Dependence of the film height of CrCoS2Br2 (single layer) on biaxial strain in its plane

At what biaxial strain in its plane does the film height of CrCoS2Br2 (single layer) reach 5.52 Å within 0.01 Å? Runs with PET-OMat-S in UPET 0.3.1 settle this. Calculations are available only at -1, -0.5, 0, +0.5 and +1 %, so the answer must be chosen from these settings.

In the first run, at +1 %, the value obtained is 5.49 Å. The value from the first run, made at a limiting setting, falls below the target. The search therefore continues on the only side left, where +0.5 % gives 5.52 Å. This meets the target of 5.52 Å within the tolerance, and no further runs are needed.